**A screen of films that contain tellurium for a target electron affinity**

The target is an electron affinity of 3.925 eV, within 0.020 eV. The candidates are 9 films that contain tellurium. One candidate at a time is calculated with r2SCAN in VASP 6.6.1. The crystal structures had been relaxed beforehand with PBEsol.

The band gap of every candidate is known from earlier calculations. It is listed below.

| candidate | crystal structure | film | band gap (eV) |
|---|---|---|---|
| Ti3Sn3Te2S10(110) | – | 8 Å, Te at the surface | 0.3 |
| MgCd3Te2S2(11-20) | R3m | 10.8 Å | 1.7 |
| GeSnTeSe(010) | R3m | 8.4 Å | 0.7 |
| CdTe(110) | zinc blende | 13.8 Å | 1.7 |
| LiBiTeSe(100) | Pmn2_1 | 8.9 Å | 1.0 |
| MgTe(10-10) | wurtzite | 7.9 Å | 3.1 |
| GeSnTeS(11-20) | R3m | 8.3 Å | 0.8 |
| InTe(101) | I4/mcm | 8.1 Å | 0.3 |
| Ge2SnTe2Se(010) | Cm | 6.3 Å | 0.5 |

The choice of candidate follows a rule for films that contain tellurium. In earlier results, a larger band gap mostly came with a smaller electron affinity. The calculation for LiBiTeSe(100) comes first. Its electron affinity is 4.167 eV. The value is too high. The search moves to a larger band gap. For MgCd3Te2S2(11-20), with 1.7 eV, the result is 3.924 eV. The calculation for MgCd3Te2S2(11-20) gives 3.924 eV. That meets the target of 3.925 eV. The search took two runs.